**On the choice of biaxial strain in the (001) plane for a specified volume per atom in AlGa4InSb6 (Cm)**

This section determines, by calculation with LDA in CP2K, the biaxial strain in the (001) plane that gives AlGa4InSb6 (Cm) a volume per atom of 28.37 Å³ to within 0.10 Å³. At settings other than -3, -1.5, 0, +1.5 and +3 %, no runs could be done.

At -3 %, the first calculation yields 27.80 Å³. The current result is too low, and stretching a crystal usually gives it more volume. This fixes the side on which the next setting is chosen. At 0 % the calculation gives 28.84 Å³. A linear estimate from the last two results places the target near -1.4 %. The run is made at -1.5 %, the closest available setting, and yields 28.32 Å³. Since this value satisfies the tolerance, the search terminates after three runs.